## Adjusting the Debye temperature of ZnSiP2 (I-42d) by varying the share of P replaced by As

To determine the share of P replaced by As at which ZnSiP2 (I-42d) attains a Debye temperature of 495.2 K, within 7.0 K, a series of PBEsol calculations was carried out in GPAW 26.7.0. Only the settings 0, 25, 50, 75 and 100 % can be examined, as the runs are restricted to these values.

At 25 %, the initial run yields 456.4 K.

This is too low, and a single run does not show in which direction to move, so a second calculation is made at 0 %. It gives 498.3 K.

This lies within the tolerance, and the search ended there.

An interpolation between the calculated points places an exact value of 495.2 K near 1.8 %.